### Screening crystals of space group Cm for a target minimum direct gap

The aim is to find, among 11 crystals of space group Cm, a crystal whose minimum direct gap is 2.231 eV to within 0.100 eV. Candidates are calculated one after another using HSE03 in the unnamed code. All calculations start from geometries previously relaxed with PBEsol.

For all candidates, the mean atomic mass is available in advance, as follows.

| candidate | mean atomic mass (u) |
|---|---|
| Sc3AlGaN5 | 30.2 |
| ZnCdHg4Se6 | 121.2 |
| Pb2Bi2Te5 | 163.4 |
| Ge2Bi2Te5 | 133.5 |
| In2SiGeO7 | 40.2 |
| Ga2SiGeO7 | 32.0 |
| ZnCdHg4S6 | 97.7 |
| MgCd4O5 | 55.4 |
| HfSiC2 | 57.6 |
| MgZnCdO3 | 41.7 |
| NbVO5 | 32.0 |

Previous calculations on crystals of space group Cm show that a smaller minimum direct gap is mostly found together with a higher mean atomic mass. The next candidate is chosen with this in mind.

The search starts with NbVO5, and the result is 3.237 eV.

The result is too high, so a crystal with a higher mean atomic mass is taken next: HfSiC2, with a mean atomic mass of 57.6 u. It gives 1.418 eV.

A linear estimate places the target at a mean atomic mass of about 46.2 u. The closest remaining choice, MgZnCdO3 with 41.7 u, returns 2.191 eV.

Since the value is sufficiently close to the target of 2.231 eV, this is the crystal that was being looked for. The search required three runs.